Finding the biaxial strain in the (0001) plane that gives WMoS4 (P-6m2) the band gap we want

We want the biaxial strain in the (0001) plane at which the band gap of WMoS4 (P-6m2) reaches 0.794 eV, within 0.010 eV, and we find it with PBE+D3(BJ) calculations in GPAW. The settings we can actually compute are -2.4, -1.2, 0, +1.2 and +2.4 %, and that is the full list.

The first run, at -1.2 %, gives 0.820 eV.

That is too high, and one run doesn't tell us which way to go, so we try 0 % next, which gives 0.792 eV.

This one lands close enough to 0.794 eV, inside the tolerance, and the search ends.

Interpolating between our runs, exactly 0.794 eV lies at about -0.09 %.